Which of 10 crystals of space group Cm that contain phosphorus has a band gap of 1.134 eV, within 0.060 eV? The band gap is calculated for one candidate at a time, with r2SCAN in GPAW 26.7.0. The geometries used here were relaxed with another method, PBE. Each candidate's mean atomic mass is known in advance. It is given below.

```
candidate      mean atomic mass (u)
In4SbAsP2                     89.74
Al7InAs3P5                    42.71
Al4SbAsP2                     45.82
Ti2Tl2AsPSe10                 87.51
B4SbAsP2                      37.73
AlGaSbP                       62.36
Ga4SbAsP2                     67.19
Al2SbP                        51.67
Al3GaAsP3                     39.81
Ga5InSb3P3                    76.80
```

We choose by mean atomic mass. For crystals of space group Cm that contain phosphorus, a higher mean atomic mass has mostly gone with a smaller band gap.

First candidate: Ga4SbAsP2. Result: 0.246 eV. The value is too low. A lower mean atomic mass should help, so we try Al3GaAsP3 (39.81 u). It gives 1.881 eV. The last two results give a straight line. The target lies at a mean atomic mass of about 52.32 u. Of the candidates left, Al2SbP is closest (51.67 u). It gives 1.127 eV. This crystal matches the target. The search ends.